This brief looks among 11 films with (11-20) faces for one with an ionisation energy of 5.07 eV, with a tolerance of 0.07 eV. Runs use PBEsol in GPAW 26.7.0, one candidate at a time.

Known band gaps from earlier calculations, one per candidate:

| candidate | crystal structure | film | band gap (eV) |
|---|---|---|---|
| KTlBr2(11-20) | P-3m1 | 9.0 Å | 3.15 |
| ZnAlSbTe(11-20) | R3m | 6.5 Å | 0.47 |
| ZnGeAs2(11-20) | R3m | 8.0 Å | 0.20 |
| MgCdTe2(11-20) | P3m1 | 6.9 Å | 2.19 |
| CaZn2Sb2(11-20) | P-3m1 | 8.8 Å | 0.72 |
| Mg3ZnS4(11-20) | P-6m2 | 6.3 Å | 2.26 |
| ZnCdSeS(11-20) | P3m1 | 6.1 Å | 2.10 |
| BaAg2S2(11-20) | P-3m1 | 4.3 Å | 1.28 |
| MgCdSe2(11-20) | R-3m | 7.9 Å | 0.57 |
| CaLiGaAs2(11-20) | P3m1 | 6.2 Å | 0.73 |
| Mg2AsCl(11-20) | R3m | 8.7 Å | 0.88 |

Among films with (11-20) faces, a larger band gap has mostly gone with a higher ionisation energy in earlier results. This guides which candidate I try next.

I start with ZnGeAs2(11-20), which gives 4.88 eV.

Since the value falls short, I move to a larger band gap and choose ZnAlSbTe(11-20) (0.47 eV). The result is 5.07 eV.

This crystal fits the requirement. Search complete.